At which strain along [0001] under uniaxial stress does the mean nearest-neighbour distance of Al2O3 (R3m) reach 1.855 Å, within 0.001 Å? Runs with LDA in CP2K answer this. The choice is limited to 0, +0.8, +1.6 and +2.4 %, since calculations are possible at these settings and at no others.

At +2.4 %, the first calculation gives 1.858 Å. It is known that stretching a crystal usually moves its atoms apart. Because the current value is too high, the next run used +0.8 % and obtained 1.853 Å. Drawing a straight line through the last two results puts the target near +1.44 %. The run at +1.6 %, the nearest setting, gives 1.855 Å. Since the result is within the tolerance, the search ends.